You wanted to know at which share of Ga replaced by Al GaN (wurtzite) has a lattice parameter a of 3.2167 Å, to within 0.0050 Å. I ran PBE in VASP at several settings to find out. Keep in mind that the calculations can only be done at 0, 33.3, 50, 83.3 and 100 %.

The run at 50 % came first, with 3.1707 Å. It came out too low. To find out which way to go, I ran 100 % as well and got 3.1287 Å.

The step moved away from the target, so the next run was at 33.3 %, on the other side, giving 3.1859 Å. Still short of the target after a step the right way, I tried 0 %, which gave 3.2195 Å. With that, the target of 3.2167 Å is met within the tolerance, and the search is done.

The table that follows lists the same runs again, in the order in which they were made.

| share replaced (%) | a (Å) |
|---|---|
| 50 | 3.1707 |
| 100 | 3.1287 |
| 33.3 | 3.1859 |
| 0 | 3.2195 |